Finding the share of Te replaced by S that gives ZnHg2Te3 (Imm2) a chosen bulk modulus

The question here is at which share of Te replaced by S the bulk modulus of ZnHg2Te3 (Imm2) reaches 43 GPa, within 1 GPa. We answer it with calculations using r2SCAN in the unnamed plane-wave code. Calculations are available only at the following settings: 0, 33.3, 66.7 and 100 %.

Starting at 100 %, we obtain 64 GPa. The first run was made at an extreme setting, and the result was above the target. Only one side of the range is left to try. With 33.3 % the value is 48 GPa. From a linear estimate based on the last two runs, the target should lie at about 12 %. Running at 0 %, the closest available setting, gives 43 GPa. This is within the tolerance, so the search stops here.